Which of 9 crystals of space group Fm-3m had a band gap on the k-point mesh of 2.3 eV, within 0.1 eV? To find out, we calculated the band gap on the k-point mesh of one candidate at a time, using PBE+U in VASP 6.6.1. A gap below 0.1 eV counts as zero. Before starting, we collected the formation energy of every candidate from earlier calculations, as shown in the following table.

| candidate | formation energy (eV/atom) |
|---|---|
| K2CrAgF6 | −2.74 |
| CrInTl2F6 | −2.44 |
| Ba2NiMoO6 | −2.52 |
| Eu6Mg23B | −0.02 |
| Sr2GdSbO6 | −3.00 |
| Ba2MnWO6 | −2.79 |
| Gd6AlCd22 | −0.20 |
| Gd6Ga8Rh7Sn8 | −0.59 |
| Rb2KFeF6 | −2.96 |

We used a trend seen in earlier results for crystals of space group Fm-3m: those with a higher formation energy mostly had a smaller band gap on the k-point mesh. This guided which candidate we picked.

The search started with Gd6AlCd22. The calculation gave 0.0 eV.

Since the value was too low, the next candidate needed a lower formation energy. We took CrInTl2F6 (−2.44 eV/atom), which gave 2.3 eV.

Its result fell within the tolerance of the target, and we ended the search after two runs.